We have 12 crystals of space group I-4. We look for one with an effective electron mass of 0.666 mₑ, within 0.060 mₑ. Each candidate is calculated separately with PBE, using SIESTA.

We already know the band gap of every candidate from earlier calculations. The values are as follows.

```
candidate   band gap (eV)
SiGe5N8              2.02
ZnGa2S4              2.28
ZnAlGaSe4            1.87
CaLa4HgSe8           0.71
LuScTa2O8            3.79
ZrHfSiGeO8           3.96
LiMnAsO4             1.49
BaSrHfSnO6           3.44
LiSiBO4              6.44
Al2CuAgSe4           1.08
Mg5Te4Se             2.32
Al2Ga5InP8           1.61
```

Among crystals of space group I-4, a larger band gap mostly goes with a larger effective electron mass. This is known from earlier results, and it guides our choice.

1. We start with ZnGa2S4. The result is 0.219 mₑ.
2. The value falls short of the target. Next is BaSrHfSnO6, with a larger band gap, namely 3.44 eV. The calculation gives 0.377 mₑ.
3. This is too low. So we pick a crystal with a larger band gap: LuScTa2O8, with 3.79 eV. It gives 2.801 mₑ.

The results so far and the search rule place the wanted band gap between 3.44 eV and 3.79 eV. None of the untried candidates has a band gap in that range. The closest result was that of BaSrHfSnO6, at 0.377 mₑ. The search ends here after three runs.